## Setting pressure so that GaCuSe2 (I-42d) has the wanted maximum zone-centre phonon frequency without LO shift

This search concerns GaCuSe2 (I-42d): which pressure gives a maximum zone-centre phonon frequency without LO shift of 248 cm⁻¹, within 2 cm⁻¹? Each run is a PBEsol calculation in VASP. Only the settings 0, 2, 4 and 6 GPa are available, so the search is limited to these values.

At 0 GPa, the first result is 243 cm⁻¹. The value from the first run, made at the extreme setting, is too low. With only one direction left, we take 4 GPa next. The result is 264 cm⁻¹. Since the runs at 0 GPa and 4 GPa bracket the target, the next setting is 2 GPa, in between. It gives 254 cm⁻¹. We end the search without a match. The neighbouring settings 0 GPa and 2 GPa bracket the target of 248 cm⁻¹, yet both miss the tolerance. 0 GPa comes closest, giving 243 cm⁻¹, and a linear estimate puts the target at about 0.9 GPa.